I want the volume per atom of CaMg2As2 (P-3m1) to come to 21.5 Å³, within 0.1 Å³, and I search for the pressure that achieves this with PBEsol calculations in VASP. Keep in mind that the calculations cover just 0, 1, 2, 3 and 4 GPa. Values in between were not computed.

The first calculation is at 3 GPa. It gives 21.8 Å³. The current result is too high. I use the fact that pressure lowers the volume per atom to choose the side, and run 4 GPa. The result is 21.5 Å³. This meets the target of 21.5 Å³ within the tolerance, and the search stops.